Which of 12 crystals that contain gallium has a transverse speed of sound of 3.175 km/s, within 0.100 km/s? The transverse speed of sound is calculated for one candidate at a time, with PBEsol in VASP.

The mean atomic mass of each candidate is already known:

```
candidate          structure  mean atomic mass (u)
LaGa3Rh                 I4mm                 90.20
Al4GaAs5                 I-4                 55.23
GaIn3S4                   Pm                 67.80
Zr3Ga             Cu3Au type                 85.85
GaAuAsP                 Pmm2                 93.15
ScGaO3      cubic perovskite                 32.54
ScAlGa2N4               P2/m                 33.43
GaAlAs2                P-4m2                 61.64
GaB2P3                 I-4m2                 30.71
Ga3CuP2Se2             P-4m2                 61.58
GaIn4As5                 I-4                 90.36
Ga2CuPS2               I-4m2                 49.68
```

We choose by mean atomic mass. For crystals that contain gallium, a higher mean atomic mass has mostly gone with a lower transverse speed of sound.

1. Start with GaAuAsP. The result is 1.747 km/s.
2. Below the target. The next candidate, GaAlAs2, has a lower mean atomic mass of 61.64 u. It gives 3.023 km/s.
3. Draw a straight line through the last two results. It meets the target at a mean atomic mass of about 57.89 u. So we try Al4GaAs5, whose mean atomic mass is 55.23 u. It gives 3.162 km/s.

This is the crystal we were looking for.